# Searching among gold-doped crystals for a crystal with a chosen change in volume per atom

This search looks among 11 gold-doped crystals for a change in volume per atom of 1.922 % within 0.070 %. Each candidate is calculated in turn with PBE in the unnamed code.

Earlier calculations already provide distance to the site's neighbours for all candidates, summarised in this table.

| candidate | crystal structure | defect | mean distance to neighbours (Å) |
|---|---|---|---|
| Al2NiRu | Heusler | Au-doped, cell of 32 atoms | 2.6564 |
| PtIr7 | C2/m | Au-doped, cell of 32 atoms | 2.7849 |
| Ti3Pd5 | P4/mmm | Au-doped, cell of 32 atoms | 2.7965 |
| MgHfSi2O7 | C2 | Au-doped, cell of 44 atoms | 2.4453 |
| Ti2MnNiO6 | R3 | Au-doped, cell of 40 atoms | 2.5219 |
| ZnAgPt2 | P4/mmm | Au-doped, cell of 32 atoms | 2.8889 |
| MgBe8CdCu2 | P-4m2 | Au-doped, cell of 48 atoms | 2.6791 |
| Zn2Al3InO8 | Cm | Au-doped, cell of 28 atoms | 2.2222 |
| Zr5CuPb3 | P6_3/mcm | Au-doped, cell of 36 atoms | 2.8537 |
| Fe2Co2Ni3Pt | P4mm | Au-doped, cell of 32 atoms | 2.6431 |
| ScAl | CsCl type | Au-doped, cell of 32 atoms | 2.9304 |

For gold-doped crystals, earlier results indicate that change in volume per atom mostly falls where distance to the site's neighbours is larger. The search uses this to pick candidates.

Starting with Au-doped ZnAgPt2, the calculation gives 0.040 %.

Too low. Next is Au-doped MgHfSi2O7, whose distance to the site's neighbours of 2.4453 Å is smaller, with a result of 2.131 %.

Next, Au-doped Ti2MnNiO6 is chosen, since its distance to the site's neighbours of 2.5219 Å lies nearest to the 2.4896 Å given by a straight line through the last two results. It gives 1.908 %.

The search is complete after three runs, since this crystal meets the target.